### Tuning the mean nearest-neighbour distance of ZrZnN2 (P3m1) by thickness of a film with (11-20) faces

We look for the thickness of a film with (11-20) faces that brings the mean nearest-neighbour distance of ZrZnN2 (P3m1) to 1.962 Å, to within 0.002 Å, calculating with PBEsol in the unnamed code. The settings available for the runs were 4.9, 6.5, 8.2 and 9.8 Å, and no others.

Starting with 6.5 Å, we get 1.937 Å. This is too low, but a single point does not show the direction, so we make a second run at 8.2 Å. The result is 1.959 Å. We are closer, but not there yet, so we continue in the same direction to 9.8 Å, which gives 1.963 Å. That is close enough to the target of 1.962 Å, and the search stops after three runs.